The aim is to find, among 11 crystals that contain tantalum, one with a formation energy of -0.5445 eV/atom, give or take 0.1000 eV/atom. Candidates are calculated one by one with MACE-MPA-0 in MACE 0.3.16.

Each candidate's mean atomic mass is already available. Here they are.

```
candidate          structure  mean atomic mass (u)
TaC                rock salt                 96.48
ZrTaSi2                   Pm                 82.09
Na2TaNbO6               P4/m                 41.58
Ta2Mo3                  Fmmm                129.95
TaMo3N4                P-3m1                 65.60
Ta2WN3                   R32                 97.96
Sr3Hf2TaO9            P4/mmm                 62.99
BaTaO3      cubic perovskite                 73.26
CsLiTa2O6              Fm-3m                 59.77
TaSnPb2O6             P4/mmm                 81.01
TaCu                    R-3m                122.25
```

For crystals that contain tantalum, earlier data suggest the mean atomic mass and the formation energy mostly rise together: a higher mean atomic mass usually means a higher formation energy. This steers the search.

For the first candidate, ZrTaSi2, the calculated formation energy is -0.6886 eV/atom. Below target. Next is TaC, chosen for its higher mean atomic mass (96.48 u), and it gives -0.6402 eV/atom. This crystal fits the target, and the search ends here.